Calculations with LDA in FLEUR are used to determine the pressure at which the band gap of GeC (P6_3/mmc) equals 0.194 eV, within a tolerance of 0.010 eV. Before the present calculations, all structures were relaxed with r2SCAN+D3(BJ). Runs are available at 0, 0.5, 1 and 1.5 GPa and at no other settings.

At 0 GPa, the calculation yields 0.474 eV. An initial value above the target, obtained at the limit of the range, left settings on only one side to try. Next was 1 GPa: 0.288 eV. A linear estimate from the last two runs places the target near 1.51 GPa. We therefore run at 1.5 GPa, the closest setting available, and obtain 0.188 eV. With this value the target of 0.194 eV is met within the tolerance, and the search is finished.